For BN (P-6m2), we look for the biaxial strain in the (0001) plane at which the mean nearest-neighbour distance comes to 1.4265 Å, allowing 0.0020 Å either way. We use rev-vdW-DF2 in VASP 6.6.1 for each calculation. For this question, the runs are limited to -1.6, -0.8, 0, +0.8 and +1.6 %. Other settings cannot be computed here.

The calculation at 0 % comes first and gives 1.4495 Å. So far the value is too high. Here some physics helps: stretching a crystal usually moves its atoms apart. Following that, we try -0.8 % and get 1.4379 Å. If we draw a straight line through the last two results, it hits the target at about -1.59 %. We run the nearest available setting, -1.6 %, and get 1.4263 Å. We have hit the target of 1.4265 Å closely enough, so no more runs are needed. In total the search took three runs.